The aim of this search is to find the share of Ni replaced by Ir at which the volume per atom of Ni3PdSi4 (Pm) reaches 14.065 Å³, within 0.050 Å³. The question is answered with PBEsol calculations in the unnamed code. It should be kept in mind that the runs are restricted to the settings 0, 16.7, 50, 83.3 and 100 %.

As a starting point, a run at 100 % yields 14.216 Å³. The search began at one of the two extreme settings, and the value obtained there was too high. This leaves only the settings on a single side as options, and 50 % was run next. It gave 13.397 Å³. By a linear estimate from the two most recent runs, the target lies at about 91 %. The calculation at the nearest available setting, 83.3 %, gives 13.950 Å³. Between the neighbouring settings 83.3 % and 100 %, the result passes through the target of 14.065 Å³, but neither setting itself lies within the tolerance. A straight line between their results suggests the target would be reached at about 91 %. The closest actual result is that of 83.3 %, namely 13.950 Å³.